We used Quantum ESPRESSO with LDA to work out which share of P replaced by As gave LaP (rock salt) a lattice parameter a of 6.065 Å, allowing 0.006 Å either way. Only the settings 0, 25, 50, 75 and 100 % are admissible for the calculations.

We started at 75 % and got 6.036 Å. That was too low, and from one run we could not tell which way to move, so we ran a second one at 100 %. It gave 6.067 Å. This was close enough to 6.065 Å, so no further runs were needed.